## Which of the crystals that contain barium reaches the wanted band gap?

Which of 10 crystals that contain barium has a band gap of 2.26 eV, within 0.10 eV? We calculate the band gap one candidate at a time with WC in FLEUR. A relaxation with PBE provides the crystal structures for these calculations. For every candidate, the mean atomic mass is known in advance. The table lists it.

| candidate | structure | mean atomic mass (u) |
|---|---|---|
| Ba3Hf2TaO9 | P4/mmm | 72.9 |
| BaSrHf2O6 | Fm-3m | 67.8 |
| BaTiO3 | R3m | 46.6 |
| BaGaGeH | P3m1 | 70.2 |
| Ba2ZrTiO6 | Fm-3m | 51.0 |
| BaS | rock salt | 84.7 |
| Ba2YTaO6 | Fm-3m | 64.1 |
| BaSrO2 | P4/mmm | 64.2 |
| BaSr2Sn3O9 | P4/mmm | 54.2 |
| Ba2LaIrO6 | Fm-3m | 70.2 |

The choice follows a trend from earlier results for crystals that contain barium: where the mean atomic mass is higher, the band gap is mostly smaller.

The first candidate is BaTiO3, and its band gap comes out at 2.57 eV.

We are above the target and move to a higher mean atomic mass: Ba2ZrTiO6, at 51.0 u, yields 2.28 eV.

This crystal is the one the search looks for, so it ends here.